Which of these 16 crystals of space group Cm has a formation energy of -0.449 eV/atom, to within 0.060 eV/atom? We find out by calculating candidates one after another with PBE in SIESTA. Here is the mean nearest-neighbour distance of each candidate, taken from earlier calculations:

```
candidate      mean nearest-neighbour distance (Å)
AlGaIn4N6                                     2.06
Al6AsN5                                       1.95
Al2In3Sb2P3                                   2.52
YAl2Ga2InN6                                   1.97
SiGeSn                                        2.50
TiTa2NbC4                                     2.21
Ta3Ge3SnC                                     2.33
AlGa2As3N6                                    1.92
MgZn3O4                                       1.99
Ta5NbN6                                       2.09
In4BiSbP2                                     2.69
Al4In4Sb3AsP4                                 2.52
Si7Ge5                                        2.41
Al3NiAg3                                      2.59
CoNiPt6Si8                                    2.38
Al5Ni2Pt2Ir                                   2.52
```

For crystals of space group Cm, earlier results point to a trend: the mean nearest-neighbour distance and the formation energy mostly rise together. So a larger mean nearest-neighbour distance suggests a higher formation energy, and we pick accordingly.

1. Our first run is on Al6AsN5, which gives -1.137 eV/atom.
2. Since the value is too low, we try Ta3Ge3SnC, which has a larger mean nearest-neighbour distance of 2.33 Å. Result: 0.077 eV/atom.
3. The straight line through the two most recent results hits the target at about 2.17 Å in mean nearest-neighbour distance. Nearest remaining is TiTa2NbC4, at 2.21 Å, giving -0.774 eV/atom.

Summary of where the search ended: after three runs, the results and the guiding rule point to a mean nearest-neighbour distance between 2.21 Å and 2.33 Å. None of the candidates we have not yet tried sits in that window. For reference, the nearest value we found was -0.774 eV/atom, for TiTa2NbC4.